Among 14 crystals that contain silicon, we seek one with a minimum direct gap of 4.989 eV to within 0.200 eV, calculating the minimum direct gap with RPBE in ABINIT for one candidate at a time. The geometries used here were obtained from earlier relaxations with PBEsol. Known values of the mean atomic mass for all candidates are summarised as follows.

```
candidate                  mean atomic mass (u)
Si3GeO8 (C2)                              23.74
Si3Sn (R3m)                               50.74
SiO2 (rutile)                             20.03
SiC (R3m)                                 20.05
SiPbO3 (cubic perovskite)                 56.66
SiGe (P3m1)                               50.36
Si3SnO8 (C2)                              27.58
SiSnC2 (P3m1)                             42.70
SiC (zinc blende)                         20.05
ZrSi3O8 (C2)                              25.29
TiSiO4 (P2)                               23.32
Si7Ge (Pmm2)                              33.65
Mg2SiO4 (spinel)                          20.10
Si3N4 (P6_3/m)                            20.04
```

Among crystals that contain silicon, previous calculations show that a higher mean atomic mass generally accompanies a smaller minimum direct gap. The selection is informed by this correlation.

1. For the first candidate, Si7Ge, the calculated minimum direct gap is 0.727 eV.
2. With the value too low, a lower mean atomic mass is sought, and SiO2 (20.03 u) is selected. It returns 5.402 eV.
3. A straight line through the last two results places the target at a mean atomic mass of about 21.23 u. Of the remaining candidates, Mg2SiO4 (20.10 u) comes closest and gives 5.209 eV.
4. As this exceeds the target, a crystal with a higher mean atomic mass is chosen next: Si3GeO8, with 23.74 u, which gives 5.001 eV.

This crystal thus satisfies the target, and the search ends after four runs in total.